At which strain along [010] under uniaxial stress does the effective hole mass of HfTiO4 (Pmmm) come to 2.591 mₑ, within 0.020 mₑ? This was answered with PBE calculations in VASP. Runs were possible only at -1.5, -0.75, 0, +0.75 and +1.5 %.

A first calculation at 0 % returned 2.337 mₑ. Since the result was too low and the direction was not yet known, a run at +1.5 % was added. It returned 2.578 mₑ. The tolerance was met at this point, and the search for 2.591 mₑ was complete.